Finding the pressure that gives CsCl (CsCl type) a chosen minimum direct gap

The question is which pressure brings the minimum direct gap of CsCl (CsCl type) to 4.92 eV, within 0.02 eV. Runs with PBEsol in VASP are used to find it. Each calculation must use one of the settings 0, 1.5, 3, 4.5 and 6 GPa. Settings outside this list are not available.

The search begins at 3 GPa, which gives 5.01 eV. The result lies above the target. To find the direction, a second run follows at 6 GPa, giving 4.81 eV.

A linear estimate from the last two results points to about 4.3 GPa. The run at 4.5 GPa, the closest available setting, gives 4.91 eV. The target was 4.92 eV, and this result lies within the tolerance. The search therefore ends.